## Finding the strain along [100] under uniaxial stress that gives ZrHfCN (Cm) a chosen transverse strain

For ZrHfCN (Cm), what strain along [100] under uniaxial stress gives a transverse strain of 0.179 % within 0.040 %? Calculations with LDA, done in Quantum ESPRESSO, will tell us. The calculations can only be run at the following settings: -1.6, -0.8, +0.8 and +1.6 %.

Our first calculation is at -1.6 %. The result is 0.389 %. The result so far is too high. Since a crystal that is stretched in one direction usually shrinks across it, the next setting should lie on the side that corrects this, so we ran -0.8 %, which gave 0.191 %. This result meets the target within the tolerance, so we stopped the search at this point.